Using PBEsol in VASP, we search 14 crystals that contain tin for one with a mean nearest-neighbour distance of 2.4246 Å, allowing a deviation of 0.0400 Å. Candidates are calculated one at a time. The following table shows the known mean atomic mass of each candidate.

```
candidate      structure  mean atomic mass (u)
CoNi2Cu3Sn2           Pm                    76
CdSnP2             I-42d                    73
Ge3Sn              P-6m2                    84
Si4GeSn2PbO16         Cm                    37
In4Sn3Pb           I-42m                   128
SnPbO3              Imma                    75
Zn3SnTe4           Pm-3m                   103
MgSn3S4            Pm-3m                    64
Si2Sn                 Cm                    58
ZnSn4Se5          I4/mmm                    94
In3CuAg2Sn2           Pm                   108
TiSi8SnC10           R3m                    26
Ti2SnB          P6_3/mmc                    56
ZrSi2Ge4SnO16         Cm                    34
```

For crystals that contain tin, a higher mean atomic mass has mostly gone together with a larger mean nearest-neighbour distance in earlier results, and this helps us decide which candidate to try.

1. First, we calculate Zn3SnTe4. The result is 2.9165 Å.
2. Too high. The next choice is MgSn3S4, with a lower mean atomic mass of 64 u, and it yields 2.8185 Å.
3. Since the result is above the target, we look for a lower mean atomic mass. ZrSi2Ge4SnO16, at 34 u, gives 1.8670 Å.
4. From a linear estimate, a mean atomic mass of about 52 u should hit the target. Of the remaining crystals, Ti2SnB is closest at 56 u, and its result is 2.3853 Å.

With a result this close to 2.4246 Å, this crystal is the answer, found after four runs.